A series of PET-OMat-S calculations with UPET 0.3.1 was used to identify the pressure at which the change in volume per atom of Ti3SbO2 (P-3m1) comes to −3.57 %, within 0.20 %. Calculations are available only at the following settings: 3, 6, 9 and 12 GPa.

At 12 GPa, the calculation gives −6.60 %. The first run used the extreme setting and returned a value that was too low. This left settings on a single side of it, of which 6 GPa was tried next. The result was −3.58 %. This agrees with the target of −3.57 % within the tolerance, and the search ends after two runs.